Among 12 chlorine-doped crystals, a crystal with a change in volume per atom of 3.6 % ± 0.1 % is sought. Candidates are calculated one by one with MACE-MPA-0 in MACE. For each candidate, the distance to the site's neighbours from earlier calculations is as follows.

```
candidate  crystal structure                                                               defect  mean distance to neighbours (Å)
Mg4Se3S                Pm-3m                                           Cl-doped, cell of 32 atoms                             2.86
Mg3TeSeS                Imm2                                           Cl-doped, cell of 30 atoms                             2.85
ZrO2                P4_2/nmc                                           Cl-doped, cell of 24 atoms                             2.39
CsLaS2                  R-3m                                           Cl-doped, cell of 28 atoms                             3.14
Zr4O                     R-3                                           Cl-doped, cell of 30 atoms                             2.46
NaInS2                  R-3m                                           Cl-doped, cell of 28 atoms                             2.92
AlCuSe2                I-42d                                           Cl-doped, cell of 32 atoms                             2.84
CoS2                    Pa-3                                           Cl-doped, cell of 24 atoms                             2.44
Hf3AlN                  Cmcm                                           Cl-doped, cell of 30 atoms                             2.48
Nb2CN                   Imm2                                           Cl-doped, cell of 32 atoms                             2.43
ZnS                 wurtzite                                           Cl-doped, cell of 36 atoms                             2.59
SnO2                P4_2/mnm  Cl-doped, −0.8% biaxial strain in the (001) plane, cell of 24 atoms                             2.42
```

The selection uses a trend seen in earlier results for chlorine-doped crystals: a larger distance to the site's neighbours mostly comes with a smaller change in volume per atom.

1. Run 1: Cl-doped Nb2CN, change in volume per atom 2.9 %.
2. Too low. Moving to a smaller distance to the site's neighbours, Cl-doped ZrO2 (2.39 Å) is calculated next and gives 5.0 %.
3. Since the result exceeds the target, the search turns to Cl-doped SnO2, whose distance to the site's neighbours is larger, at 2.42 Å. Its result is 3.6 %.

The search is complete after three runs: Cl-doped SnO2 gives 3.6 %.